On the band gap of crystals that contain calcium and the choice of a crystal with a set value

To find which of 12 crystals that contain calcium reaches a band gap of 3.378 eV to within 0.100 eV, candidates were calculated in turn using PBEsol as implemented in VASP. Earlier calculations give the formation energy for each candidate, as shown below.

```
candidate   structure  formation energy (eV/atom)
BaCaZr2O6        Amm2                      −3.334
Ca2ScVO6         I4/m                      −3.060
CaGe6N8          Imm2                      −0.314
CaCu4Sb12        Im-3                      −0.056
RbCaHfNbO6      F-43m                      −2.979
CaFePF         P4/nmm                      −2.047
CaIn2Te4          I-4                      −0.570
CaSi2          P4_132                      −0.376
CaZrCd4Sb4       P2/m                      −0.224
CaSnO2           Pmma                      −2.083
Ca3CdO4         Pm-3m                      −2.585
BaCaNb2O6        Amm2                      −2.943
```

Earlier results for crystals that contain calcium show that those with a higher formation energy mostly have a smaller band gap, and this trend guided the choice.

The first candidate is CaSnO2, whose band gap comes out as 0.706 eV. As the value is below the target, Ca2ScVO6 is chosen next for its lower formation energy of −3.060 eV/atom, and it gives 1.600 eV. The result lies below the target, and the search moves to a lower formation energy. For BaCaZr2O6 (−3.334 eV/atom) the calculation yields 3.327 eV. This crystal is therefore the one that was sought, and the search ended there.